This search looks for the pressure at which the mean nearest-neighbour distance of RbZr2InO6 (I-42m) equals 2.192 Å, to within 0.001 Å. All runs are done with PBE in VASP 6.6.1. A run can be set up at 0, 2, 4 and 6 GPa, but not at any other setting.

A first run at 0 GPa gives 2.200 Å. The current result is too high, and pressure usually brings the atoms closer together. The search therefore continues with 2 GPa, which gives 2.192 Å. That lies within the tolerance around the target of 2.192 Å. The search stops here.